**Finding the pressure at which Cd5TeSe2S2 (I-4m2) reaches a target density**

The target for Cd5TeSe2S2 (I-4m2) is a density of 5.40 g/cm³, within 0.01 g/cm³. The setting to find is the pressure, and PET-MAD-S 1.6 calculations in UPET are used for it. Keep in mind that runs are restricted to 0, 0.5, 1 and 2 GPa.

A first run at 0 GPa comes out at 5.30 g/cm³.

The value so far is too low. Since pressure raises the density, the next setting to try is 1 GPa. It gives 5.40 g/cm³. That matches 5.40 g/cm³ within the tolerance, so no more runs are needed.